The lattice parameter c of ScBO3 (R-3c) was to be brought to 15.17 Å, within 0.01 Å, by choice of the pressure. The runs used PET-MAD-S 1.6 in UPET 0.3.1. Only the settings 0, 1.5, 3 and 4.5 GPa were available for the runs.

The search began at 1.5 GPa, which gave 15.25 Å. The next setting, 4.5 GPa, was chosen on the side indicated by the fact that pressure usually shortens the lattice parameters, as the value so far was too high. It gave 15.10 Å. The last two runs, joined by a straight line, met the target near 3.1 GPa. The next run used 3 GPa, as near as was available, and gave 15.17 Å. The result fell within the tolerance, and no further runs were needed.